**Tuning the c-axis lattice thermal conductivity at 300 K of LiSiBO4 (I-4) by biaxial strain in the (001) plane**

I searched for the biaxial strain in the (001) plane that gave LiSiBO4 (I-4) a c-axis lattice thermal conductivity at 300 K of 19.35 W/(m K) within 0.70 W/(m K), calculating each setting with PBEsol in VASP. I was limited to runs at -0.8, 0, +0.8 and +1.6 %, so no intermediate settings were tried.

At 0 %, the first result was 23.97 W/(m K). This was too high. With only one result I could not tell which way to move, so the second run was at -0.8 %, giving 27.41 W/(m K). Drawing a straight line through the last two results put the target at roughly +1.07 %, so I ran the closest available setting, +0.8 %. It gave 20.61 W/(m K). The last step had gone the right way but not far enough, so the next run was at +1.6 %, further on. It gave 17.32 W/(m K). The target of 19.35 W/(m K) could not be reached with the available settings. It sat between the results for the adjacent settings +0.8 % and +1.6 %, neither of which was within the tolerance. +0.8 % was the closer one, at 20.61 W/(m K), and linear interpolation suggested about +1.11 %.